Which of the crystals that contain nitrogen has the effective electron mass we want

Here the search runs over 8 crystals that contain nitrogen: the aim is an effective electron mass of 1.015 mₑ, within 0.020 mₑ, and each candidate is calculated on its own with rev-vdW-DF2 in Quantum ESPRESSO 7.5. For each candidate, the minimum direct gap has already been calculated. Those values are as follows.

```
candidate  structure  minimum direct gap (eV)
YGa2BN4         P3m1                      1.6
Al2B4P3N3       Amm2                      1.3
Ge2NF         Pmn2_1                      0.9
AlB5N6         P-62m                      3.8
MoSiN2Cl4       Amm2                      1.9
ZrNCl           R-3m                      2.1
B5SbN6            Cm                      3.2
AlB3As2N2       Pmm2                      1.0
```

The choice is guided by what earlier results show for crystals that contain nitrogen: those with a larger minimum direct gap mostly also have a larger effective electron mass.

First up is ZrNCl: its effective electron mass comes out at 0.861 mₑ. The result falls short, pointing to a crystal with a larger minimum direct gap. We take B5SbN6, at 3.2 eV, and obtain 1.030 mₑ. This is the crystal being sought, so the search ends here.